Which of these 11 crystals of space group P-43m has an elastic constant C44 of 50.30 GPa, within 3.00 GPa? I calculated the elastic constant C44 with PET-OMAD-S in UPET 0.3.1, one candidate at a time.

For each candidate, the volume per atom from earlier calculations is as follows.

```
candidate  volume per atom (Å³)
GaAl3As4                 22.876
Al3GaSb4                 28.994
Ga4Sb3P                  26.166
Li2Zn3Te4                25.984
Ga4PN3                   13.337
Na3LiI4                  40.599
Ga4SbN3                  14.961
Si3As4                   21.128
AlB3N4                    6.967
Si3Sn5                   28.753
Ga4AsN3                  13.840
```

The choice follows a trend seen earlier among crystals of space group P-43m, where a larger volume per atom mostly goes with a lower elastic constant C44.

For Li2Zn3Te4, the first one I calculated, the elastic constant C44 is 18.62 GPa. Too low. I moved to Si3As4, whose volume per atom is smaller at 21.128 Å³, and got 52.12 GPa. This crystal fits the target within the tolerance, and I stopped the search after two runs.